**Setting the volume per atom of Na2TaNbO6 (P4/m) through adjustment of the biaxial strain in the (001) plane**

The aim is to find the biaxial strain in the (001) plane at which the volume per atom of Na2TaNbO6 (P4/m) reaches 12.09 Å³, to within 0.03 Å³. This is answered with PET-OMAD-S calculations in UPET. Runs may be carried out at 0, +1, +2 and +3 %, and at no other settings.

The search begins at +3 %, where the value is 12.54 Å³. The value so far is too high. Since stretching a crystal usually gives it more volume, the next setting lies on the side this indicates, and +2 % gives 12.32 Å³.

A straight line through the last two runs reaches the target at about +1.0 %. The nearest available setting is +1 %, which gives 12.11 Å³. The target is reached to within tolerance, and the search ends.